At which pressure does the density of La2AlFeO6 (P4/mmm) reach 7.240 g/cm³, within 0.030 g/cm³? We answer this with PBEsol calculations in VASP. The choice of setting is limited to 0, 5, 10 and 20 GPa.

First run: 5 GPa, giving 7.145 g/cm³. The value so far is too low. Since pressure raises the density, the next setting is 10 GPa. It gives 7.300 g/cm³. The results for 5 GPa and 10 GPa lie on either side of 7.240 g/cm³. The two settings are neighbours, and both results miss the tolerance. 10 GPa is the closest, with 7.300 g/cm³. A straight line between the results reaches the target at roughly 8.1 GPa.